Adjusting strain along [0001] under uniaxial stress to bring AlGa2In3N6 (P31m) to a target density

Target for AlGa2In3N6 (P31m): a density of 6.19 g/cm³, within 0.01 g/cm³. I vary the strain along [0001] under uniaxial stress and calculate each setting with PBEsol in the unnamed code. My calculations are restricted to -3, -1.5, 0, +1.5 and +3 %, so the answer has to come from those runs.

I start at 0 %, which gives 6.23 g/cm³.
The last result is too high, and stretching a crystal usually lowers its density. I therefore chose +3 % as the next setting. Result: 6.13 g/cm³.
A straight line through the last two runs reaches the target at about +1.2 %. The nearest available setting is +1.5 %, which gives 6.18 g/cm³.
That is inside the tolerance, and I need no further runs.